At which pressure does LaScAl2O6 (Imm2) attain a mean nearest-neighbour distance of 1.951 Å, within a tolerance of 0.001 Å? Calculations with PBEsol in SIESTA 5.4.2 are used to answer this. The set of admissible settings is restricted to 0, 1.5, 3 and 4.5 GPa.

Starting at 0 GPa, the value obtained is 1.960 Å.

The present value is too high. As pressure usually brings the atoms closer together, the appropriate next setting is 3 GPa. The calculation at this setting gives 1.951 Å.

The deviation from 1.951 Å is within the tolerance. The search is therefore complete after two runs.